# Finding the biaxial strain in the (001) plane that gives Li4VInO6 (Cm) a chosen strain normal to the plane

The task is to find the biaxial strain in the (001) plane at which Li4VInO6 (Cm) has a strain normal to the plane of 0.749 %, within 0.090 %. The calculations use PET-OMat-S in UPET 0.3.1. The available settings are limited to -1, -0.5, +0.5 and +1 %.

A first calculation at +0.5 % yields −0.508 %. So far the value is too low. It is known that a crystal that is stretched in a plane usually gets thinner across it. This points to −1 % as the next setting. The result is 0.709 %. This matches the target of 0.749 % within the tolerance. The search stops here.